Screening crystals of space group Pmn2_1 for a chosen value of longitudinal speed of sound

I looked for a crystal among 11 crystals of space group Pmn2_1 whose longitudinal speed of sound is 6.63 km/s, allowing 0.10 km/s either way, using SevenNet-l3i5 in SevenNet on one candidate at a time. For each candidate the table gives the known mean atomic mass.

```
candidate  mean atomic mass (u)
Zn2GaAgS4                  54.6
TiSiO4                     23.3
TiMoSi2                    50.0
SrRu2PbO6                  59.3
PbSO4                      50.5
LaAlNiSb                   86.6
InCuAgSn                  101.2
ZrNiSi2                    51.5
FeTeS                      71.8
YTaO4                      55.6
Si2Ge3Sn                   65.5
```

In earlier results for crystals of space group Pmn2_1, the mean atomic mass and the longitudinal speed of sound mostly move in opposite directions, with a higher mean atomic mass usually meaning a lower longitudinal speed of sound. This guides my choice. For Si2Ge3Sn, the first candidate, I get 4.82 km/s. To bring the value up I go to a lower mean atomic mass: TiMoSi2 at 50.0 u gives 6.67 km/s. So this is the one, found after two runs.